For SiO2 (P3_221), the pressure giving a lattice parameter c of 5.263 Å, with a tolerance of 0.020 Å, was searched for. The calculations were carried out at the PBE level using VASP 6.6.1. Only the settings 0, 5, 10 and 20 GPa can be used for the runs.

The first run, at 0 GPa, gave 5.518 Å. So far the result is too high. It is known that pressure usually shortens the lattice parameters. Accordingly, 10 GPa is chosen as the next setting, and 5.267 Å is obtained. The target of 5.263 Å is thus met within the tolerance, and the search is ended after two runs.